Which of 11 crystals of space group Fd-3m has a band gap of 4.33 eV, within 0.20 eV? To find out, we calculate the band gap of one candidate after another with GLLB-SC in GPAW. The geometries were taken from an earlier relaxation with PBE.

The following table lists the candidates together with their known mean atomic mass.

| candidate | mean atomic mass (u) |
|---|---|
| Sn3N4 | 59 |
| KAlO2 | 25 |
| SnS2 | 61 |
| PtS2 | 86 |
| SnSe2 | 92 |
| SrSnSe2 | 91 |
| GeO2 | 35 |
| Zr3N4 | 47 |
| Hf3N4 | 84 |
| HfS2 | 81 |
| AlTlO2 | 66 |

For crystals of space group Fd-3m, previous results indicate that the band gap is mostly smaller where the mean atomic mass is higher. This trend is used to choose candidates.

We start with Sn3N4, which gives 1.02 eV.

This is too low, so a crystal with a lower mean atomic mass is next: GeO2, whose mean atomic mass is 35 u. It gives 5.32 eV.

A straight line through the last two results places the target at a mean atomic mass of about 41 u. The closest remaining candidate is Zr3N4 (47 u), which gives 2.08 eV.

Taken together, the results and the search rule indicate that the wanted crystal should have a mean atomic mass in the range from 35 u to 47 u. None of the untried candidates has a mean atomic mass in this range, so the search stops here. Of all crystals computed, GeO2 came closest, with 5.32 eV.